A step-by-step screen of crystals of the NiAs type for a wanted formation energy

Here we search among 10 crystals of the NiAs type for a crystal with a formation energy of -0.363 eV/atom, give or take 0.050 eV/atom. Each candidate is calculated separately with PW91 in GPAW 26.7.0.

The table below lists the volume per atom of all candidates, taken from calculations done earlier.

```
candidate,volume per atom (Å³)
YTe,29.5
GaSe,21.4
NbCu,16.6
ZnSe,19.4
NiSb,17.6
CuSn,19.4
ScTe,25.6
AlCu,15.6
LuTe,27.6
GaN,10.1
```

A helpful pattern comes from earlier results for crystals of the NiAs type: when the volume per atom is larger, the formation energy is mostly lower. We use this to decide where to look. We begin with YTe, whose formation energy comes out as -1.369 eV/atom. This is too low, so we next try a crystal with a smaller volume per atom: ZnSe, whose volume per atom is 19.4 Å³. It gives -0.406 eV/atom. This crystal therefore meets the target of -0.363 eV/atom within the tolerance, and the search stops after two runs.